We search 9 point defects in crystals that contain lanthanum for a crystal whose defect formation energy is 4.9 eV to within 0.5 eV. Each candidate is calculated separately with LDA, using VASP 6.6.1.

From earlier calculations we already know the maximum shift of a host atom of every candidate, as the following table shows.

```
candidate	crystal structure	defect	max. shift of a host atom (Å)
La2NiSi3	P-6m2	H interstitial, cell of 25 atoms	0.09
LaYTa2O8	C2	O vacancy (site 4 of 4), cell of 23 atoms	0.28
LaB4C2	P4/mmm	B vacancy, cell of 27 atoms	0.11
LaSe	rock salt	Se vacancy, cell of 31 atoms	0.03
LaYO3	P2_1/m	La vacancy, cell of 29 atoms	0.73
La2Pd3Pt3	P-4m2	N interstitial, cell of 33 atoms	0.27
LiLa4CuO8	Cmmm	F interstitial, cell of 29 atoms	0.36
LaTaO4	Cmc2_1	La vacancy, cell of 23 atoms	0.98
LaGa3Pd	I-4m2	Ga vacancy (5-fold site), cell of 24 atoms	0.65
```

For point defects in crystals that contain lanthanum, earlier results suggest that the defect formation energy is mostly higher where the maximum shift of a host atom is larger. We use this as a guide. The Se vacancy in LaSe is the first candidate. Its result is 0.6 eV. The result lies below the target, so we pick the O vacancy in LaYTa2O8, whose maximum shift of a host atom of 0.28 Å is larger. Its result is 7.0 eV. We next take the N interstitial in La2Pd3Pt3, whose maximum shift of a host atom of 0.27 Å is closest to the linear estimate of 0.20 Å from the last two results. It gives 1.5 eV. After three runs, we stop the search without having found the crystal we were looking for. The rule we followed, together with the values obtained so far, places the wanted maximum shift of a host atom between 0.27 Å and 0.28 Å. No candidate left on the list lies in that interval. The nearest value we obtained was 7.0 eV, for the O vacancy in LaYTa2O8.